The formation energy of crystals that contain magnesium: a targeted search

Which of 11 crystals that contain magnesium has a formation energy of −1.051 eV/atom, within 0.080 eV/atom? The formation energy was calculated for one candidate at a time with r2SCAN in VASP. Earlier calculations provide the mean nearest-neighbour distance for every candidate, as given in the following table.

| candidate | structure | mean nearest-neighbour distance (Å) |
|---|---|---|
| Mg5ZnO6 | P4/mmm | 2.09 |
| MgPbP2 | I-42d | 2.56 |
| MgZn3Cd2O6 | P1 | 2.00 |
| CaMgGe4O10 | P1 | 1.83 |
| Mg2Cu | Fddd | 2.66 |
| Mg5Cd2Se7 | Immm | 2.75 |
| Mg5Se2S3 | I-4m2 | 2.49 |
| MgZn2Se3 | Imm2 | 2.47 |
| Ca3MgTe8 | R-3 | 2.89 |
| MgSc4ZnSe8 | F-43m | 2.57 |
| BaMgTe2O7 | Ama2 | 1.99 |

For crystals that contain magnesium, earlier results indicate that the formation energy is mostly higher where the mean nearest-neighbour distance is larger. The choice of candidates follows this tendency.

1. Starting with MgZn3Cd2O6, the result is −1.680 eV/atom.
2. As the result falls short of the target, the search moves to a larger mean nearest-neighbour distance. The next candidate, MgZn2Se3 (2.47 Å), yields −1.044 eV/atom.

The search ends with MgZn2Se3, whose value of −1.044 eV/atom meets the target. In total, two runs were needed.